Here we search among 13 crystals that contain lithium for a crystal with an elastic constant C13 of 40 GPa, give or take 3 GPa. Each candidate is calculated separately with SevenNet-l3i5 in SevenNet.

For each candidate we also know the volume per atom from previous calculations. These values are collected in the following table.

```
candidate   structure  volume per atom (Å³)
Li3VTe3S          R3m                29.850
Li3Bi2PS6       P-3m1                19.943
LiSiBS4           I-4                18.588
Li4Zn2SnPb       R-3m                17.461
LiTaO3            R3c                10.913
LiNbO3           R-3c                11.147
Na3LiO2          R-3m                19.099
SrLiAl       P6_3/mmc                28.346
LiScF4           R-3m                11.446
Li2NbBiS6          R3                20.881
LiCuCl2        P4/mmm                16.780
LiInSe         P4/mmm                26.294
Li4Mg2GaAu        R3m                17.366
```

We can let earlier results guide the search. Among crystals that contain lithium, those with a larger volume per atom have mostly shown a lower elastic constant C13.

For SrLiAl, the first candidate, the result is 12 GPa.

To bring the value up toward the target, we pick a crystal with a smaller volume per atom, namely Li2NbBiS6 with 20.881 Å³. It yields 24 GPa.

A linear estimate from the last two results gives a volume per atom of about 10.928 Å³. The closest remaining candidate is LiTaO3, at 10.913 Å³. The result is 78 GPa.

From a linear estimate based on the last two results, the target lies at a volume per atom of about 17.928 Å³. Among those left, Li4Zn2SnPb is nearest (17.461 Å³) and gives 15 GPa.

Estimate by straight line: volume per atom ≈ 14.863 Å³. Next LiCuCl2 (16.780 Å³): 40 GPa.

LiCuCl2 meets the target with 40 GPa, so the search ends after five runs.